Setting the volume per atom of SnS2 (CdI2 type) by varying the biaxial strain in the (10-10) plane

The biaxial strain in the (10-10) plane at which the volume per atom of SnS2 (CdI2 type) reaches 23.0 Å³, within 0.1 Å³, is sought by calculations with rVV10 in the unnamed plane-wave code. Calculations are available for -1.6, -0.8, 0, +0.8 and +1.6 % only.

At 0 %, the first run yields 23.6 Å³.

So far the value is too high. −1.6 % is tried next, since stretching a crystal usually gives it more volume. It gives 23.0 Å³. The target of 23.0 Å³ is met within the tolerance, and the search is stopped.